Finding the strain along [001] under uniaxial stress that gives WO3 (ReO3 type) a target maximum zone-centre phonon frequency without LO shift

For WO3 (ReO3 type), we search for the strain along [001] under uniaxial stress that gives a maximum zone-centre phonon frequency without LO shift of 728 cm⁻¹ within 10 cm⁻¹, using vdW-DF-cx in SIESTA. Runs exist only at the following settings: -4.5, -3, -1.5 and 0 %.

The search begins at 0 %, which gives 585 cm⁻¹. The search opens at the extreme setting, and the result falls short of the target. Settings on one side are all that is left, and the next run, at −1.5 %, yields 658 cm⁻¹.

A straight line through the last two runs reaches the target at about −2.9 %. The nearest available setting is −3 %, which gives 724 cm⁻¹. This lies within the tolerance, so the search stops.